Problem: which of 13 crystals that contain arsenic has a minimum direct gap of 1.73 eV, within 0.10 eV? The minimum direct gap is calculated with PBE0 in VASP, one candidate at a time. The crystal structures were relaxed beforehand with another method, r2SCAN. Each candidate's mean atomic mass is listed here:

```
candidate   structure  mean atomic mass (u)
CuSiAsS           R3m                 49.65
In2SbAs         P-4m2                106.58
AlAs             Pa-3                 50.95
Al7As6P            R3                 47.81
AlGaBiAs   I2_12_12_1                 95.15
VZnAsO6            Cm                 31.92
In3AsP2          Pmm2                 80.22
AlIn5As6           Cm                 87.55
Ca5Ga2As6        Pbam                 60.72
Ga6Sb5As           Cm                 91.84
B5As2P3           R3m                 29.68
GaAsS4            I-4                 45.48
Mg3As2          Pn-3m                 44.55
```

Since earlier results for crystals that contain arsenic mostly pair a higher mean atomic mass with a smaller minimum direct gap, this trend directs the search. The first candidate is B5As2P3, with a minimum direct gap of 4.20 eV. Too high. Next is In3AsP2, chosen for its higher mean atomic mass of 80.22 u, and it gives 1.65 eV. The search therefore ends here, after two runs, with the crystal that reaches 1.73 eV.